This part of the work searches over strain along [11-20] under uniaxial stress for Al2O3 (R3m) until its minimum direct gap matches 4.099 eV to within 0.006 eV, using revPBE calculations in Quantum ESPRESSO. All geometries come from an earlier relaxation with PBE. Runs are only possible at -1.5, -0.75, 0, +0.75 and +1.5 %.

The first run, at 0 %, gives 4.131 eV.

Since the value is too high and one run can't show the direction, we checked +0.75 % as well, which gives 4.100 eV.

This meets the target: +0.75 % gives 4.100 eV, after two runs.